**A wanted electron affinity among single layers**

The search is among 8 single layers. The target is an electron affinity of 3.414 eV, within 0.050 eV. Calculations are made singly, with HSE06@PBE in GPAW. The crystal structures were relaxed beforehand with rVV10. This is a different method.

The band gap of each candidate is known from earlier calculations. The values are listed below.

```
candidate  band gap (eV)
SiP                 2.60
Sb2Se3              1.27
AgBP2S6             2.29
MoSe2               1.98
GaAsP2Se6           1.55
GeS                 2.42
PbO                 3.55
MoS2                2.27
```

For single layers, earlier results indicate that a larger band gap mostly goes with a smaller electron affinity. The candidates are chosen with this in mind.

1. A first calculation is made for AgBP2S6. It gives 4.135 eV.
2. The value is too high. The next candidate, SiP, has a larger band gap (2.60 eV). For it, 3.582 eV is obtained.
3. The result is too high. A larger band gap is therefore sought. PbO is chosen (3.55 eV), and it gives 1.827 eV.

The search ends without a match. From the results so far and the search rule, the wanted crystal should have a band gap between 2.60 eV and 3.55 eV. No untried candidate falls in this range. The closest result was obtained for SiP, at 3.582 eV.